Tuning the volume per atom of LiGe2BiO6 (P4/mmm) by pressure

At which pressure does the volume per atom of LiGe2BiO6 (P4/mmm) reach 10.55 Å³, within 0.03 Å³? Calculations with PET-OMat-S in UPET 0.3.1 answer this. The available settings are limited to 0, 3, 6, 9 and 12 GPa.

A first calculation at 12 GPa yields 10.27 Å³. So far the value was too low. The next setting, 9 GPa, lies on the side indicated by the fact that pressure lowers the volume per atom. Its result was 10.41 Å³. A straight line through the last two runs reaches the target at about 6.0 GPa. The nearest available setting, 6 GPa, gives 10.56 Å³. This meets the target of 10.55 Å³ within the tolerance, and the search stops after three runs.